## Determination of the pressure at which LaAlO3 (R-3c) attains a specified density

Calculations with PBEsol in the unnamed plane-wave code are carried out at several values of the pressure until the density of LaAlO3 (R-3c) lies within 0.05 g/cm³ of 6.97 g/cm³. Calculations are available at the following settings only: -2, -1, 0, 1.8, 9, 18, 30 and 45 GPa.

A first run at 0 GPa gives 6.58 g/cm³.
It is known that pressure raises the density. With the current value too low, the appropriate next setting is therefore 1.8 GPa, giving 6.64 g/cm³.
Linear estimation from the last two runs suggests 11.7 GPa. Taking the nearest available setting, 9 GPa, one obtains 6.86 g/cm³.
The change was in the right direction but too small, and 18 GPa, further along, is tried next, giving 7.12 g/cm³.
Between the adjacent settings 9 GPa and 18 GPa the result passes through the target of 6.97 g/cm³, but neither value is within the tolerance. The best available is 9 GPa, at 6.86 g/cm³. By linear interpolation the target would be reached at about 12.8 GPa.